Goal: a minimum optical phonon frequency of 77 cm⁻¹, within 3 cm⁻¹. Candidates: 14 crystals that contain antimony. Method: PET-OMat-S in UPET, one candidate per run.

Each candidate's bulk modulus has been calculated before. The values are listed below.

\begin{tabular}{lrr}
\hline
candidate & structure & bulk modulus (GPa) \\
\hline
TaAl2SbO8 & Cm & 173 \\
BiSbTe2Se & Cm & 8 \\
AlGa2Sb3 & I-4m2 & 47 \\
SrCuSb & half-Heusler & 46 \\
AuSnSb & P2\_13 & 72 \\
AlBSbAs & R3m & 76 \\
Mn2BiSbO6 & Cm & 76 \\
Al2GaInSb4 & Cm & 44 \\
Ga6SbAs5 & Cm & 54 \\
Ru2Sb2TeS & P2\_1 & 117 \\
Ta3V3Sb2 & Pmm2 & 161 \\
AlGa2Sb2As & Imm2 & 50 \\
Zr4Sb5P3 & Pm & 76 \\
GaIn5Sb6 & P3m1 & 39 \\
\hline
\end{tabular}

We use a trend from earlier results. In crystals that contain antimony, the minimum optical phonon frequency is mostly higher when the bulk modulus is higher.

The first candidate is AuSnSb. Its minimum optical phonon frequency comes out at 37 cm⁻¹.

This is too low. So the next crystal should have a higher bulk modulus. We take Ta3V3Sb2, with bulk modulus 161 GPa. It gives 86 cm⁻¹.

This is too high. So the next crystal should have a lower bulk modulus. We take Ru2Sb2TeS, with bulk modulus 117 GPa. It gives 86 cm⁻¹.

Since the result is too high, we choose a crystal with a lower bulk modulus. This is AlBSbAs, at 76 GPa. Its result is 78 cm⁻¹.

This crystal meets the target of 77 cm⁻¹. The search ends after four runs.